### A target Fermi velocity among crystals that contain palladium

Here are 9 crystals that contain palladium. We want one whose Fermi velocity comes to 6.15 ×10⁵ m/s, within 0.20 ×10⁵ m/s. Candidates are calculated one after another with RPBE in VASP. The geometries used here were relaxed in advance with PBE. We already know the mean atomic mass of all candidates. Here it is:

```
candidate  structure  mean atomic mass (u)
Co2PdPt         Pmmm                 104.8
AuPd          P4/nmm                 151.7
PdTe2      CdI2 type                 120.5
CoPd       CsCl type                  82.7
InCuPd          P3m1                  94.9
Au2PdSn        F-43m                 154.8
NiPd         WC type                  82.6
MnZnPd2         Pmmm                  83.3
CoPd            R-3m                  82.7
```

Earlier results for crystals that contain palladium show a pattern. Those with a higher mean atomic mass mostly have a higher Fermi velocity. That helps steer the search. Starting with Au2PdSn, we get 8.90 ×10⁵ m/s. That is too high, so the next candidate should have a lower mean atomic mass. The choice is PdTe2, whose mean atomic mass is 120.5 u. It gives 6.07 ×10⁵ m/s. That result is close enough to the target of 6.15 ×10⁵ m/s. The search ends with this crystal.